The target is a density of 5.54 g/cm³ for TlBiS2 (R-3m), with a tolerance of 0.10 g/cm³. The setting varied is the share of Tl replaced by K. Each run uses r2SCAN in the unnamed plane-wave code. Calculations are available only at 0, 33.3, 66.7 and 100 %.

The starting point is 0 %. There the value is 7.26 g/cm³.

A value that is too high came from the first run. That run used a setting at the end of the range. The remaining candidates all lie on one side. 33.3 % comes next. The result is 6.42 g/cm³.

A straight line through the last two runs reaches the target at about 68 %. The nearest available setting is 66.7 %. It gives 5.59 g/cm³.

This is within the tolerance. The search ends here.

All runs are collected in the following table. They appear in the order in which they were carried out.

```
share replaced (%)  density (g/cm³)
0                              7.26
33.3                           6.42
66.7                           5.59
```